## Which of the crystals of space group P3m1 has the wanted maximum zone-centre phonon frequency without LO shift

Our goal is a maximum zone-centre phonon frequency without LO shift of 337 cm⁻¹, within 20 cm⁻¹, among 11 crystals of space group P3m1. We run PET-OMat-S in UPET 0.3.1 on one candidate at a time.

The following table gives the known mean atomic mass for each candidate.

| candidate | mean atomic mass (u) |
|---|---|
| Ga3SbP2 | 65.5 |
| Ga5In3N8 | 50.3 |
| Cu2Ag7Sn3 | 103.2 |
| ZrCrMo4N6 | 50.9 |
| MgZn2CdS4 | 49.5 |
| AlWCN | 59.2 |
| Hg3SeS2 | 124.1 |
| ZrHf3Nb2N6 | 74.7 |
| Al3Ga3BiAs5 | 72.8 |
| ScAlP2 | 33.5 |
| MgCd5Te4Se2 | 104.6 |

Earlier results for crystals of space group P3m1 show that those with a higher mean atomic mass mostly have a lower maximum zone-centre phonon frequency without LO shift. We use this to guide the choice. The first candidate is ScAlP2, and its maximum zone-centre phonon frequency without LO shift comes out as 377 cm⁻¹. That is too high, so we move to a crystal with a higher mean atomic mass: MgZn2CdS4, at 49.5 u. It gives 368 cm⁻¹. The last two results give a linear estimate of about 104.6 u for the mean atomic mass. Of the crystals still left, MgCd5Te4Se2 is closest at 104.6 u. Its result is 259 cm⁻¹. Drawing a straight line through the last two points, we expect the target near a mean atomic mass of 65.2 u. We pick Ga3SbP2 (65.5 u), the nearest remaining, and get 344 cm⁻¹. With this result, the crystal we were after has been found.